**Choice of biaxial strain in the (111) plane for a target Debye temperature of ZnO (zinc blende)**

Target: a Debye temperature of 370.3 K for ZnO (zinc blende), within 1.0 K. The biaxial strain in the (111) plane is varied, and each run is calculated with PBEsol in Quantum ESPRESSO 7.5. Calculations are available only at -3, -2, -1 and 0 %.

The run at 0 % comes first and gives 384.2 K. With the value of the first run too high at the extreme setting, the search can proceed in one direction only. It continues with -2 %, giving 370.8 K. This satisfies the target within tolerance, and the search ends.